Calculations with rev-vdW-DF2 in VASP were used to determine the strain along [001] under uniaxial stress for which Mo4TeSe7 (Cm) reaches a density of 6.925 g/cm³, within 0.006 g/cm³. The available runs are restricted to -1, 0, +1 and +2 %, and intermediate settings were not computed.

We started at 0 %, which gives 6.971 g/cm³. Given that stretching a crystal usually lowers its density, a value that is too high points toward +2 %, and the run there gave 6.892 g/cm³. A linear estimate from the last two runs points to about +1.2 %. We used +1 %, as near to this as possible, and found 6.929 g/cm³. This lies within the tolerance around the target of 6.925 g/cm³, so the search ends after three runs.